# Searching among crystals of four elements for a prescribed bulk modulus

Calculations with VASP, using PBEsol, are performed candidate by candidate in order to find which of 10 crystals of four elements has a bulk modulus of 28 GPa, within 7 GPa. From earlier work, the formation energy is available for each of the candidates, and is collected in the following table.

\begin{tabular}{lr}
\hline
candidate & formation energy (eV/atom) \\
\hline
ZrHfGe2O8 (I-4m2) & -2.6904 \\
Rb2MgZnH6 (Fm-3m) & -0.1599 \\
Mg2Zn3SeS4 (R3m) & -1.0083 \\
AlInB2O6 (R-3) & -2.4875 \\
HfTaCN (P4/mmm) & -1.2773 \\
LiBiTeSe (Pmn2\_1) & -0.5444 \\
K2LaAlTe4 (C2/m) & -0.9823 \\
Ba2NaBrO6 (Fm-3m) & -1.5657 \\
SrCaLi2H6 (P4/mmm) & -0.5488 \\
SrCaPI (P4/mmm) & -1.2550 \\
\hline
\end{tabular}

Earlier results for crystals of four elements show that those with a higher formation energy mostly have a lower bulk modulus, and this guides the choice of candidate. For Mg2Zn3SeS4, the first crystal calculated, the bulk modulus is 67 GPa. The value lies above the target, and SrCaLi2H6, whose formation energy of -0.5488 eV/atom is higher, is tried next. The result is 48 GPa. This is too high, so a crystal with a higher formation energy is taken next: LiBiTeSe, whose formation energy is -0.5444 eV/atom. It gives 30 GPa. LiBiTeSe meets the target with 30 GPa, after three runs.